It was to be determined at which strain along [001] under uniaxial stress the density of CuAg5Sn2 (P2_1/m) comes to 10.013 g/cm³ within 0.005 g/cm³. Calculations were performed with VASP 6.6.1 at the PBEsol level. For this search, computations are limited to the settings -1.2, 0, +1.2 and +2.4 %.

At 0 %, a value of 9.980 g/cm³ was obtained in the first run. So far the result is too low. It is known that stretching a crystal usually lowers its density. Accordingly, -1.2 % is chosen as the next setting, and 10.011 g/cm³ is obtained. The tolerance is met, and the search is concluded with two runs in total.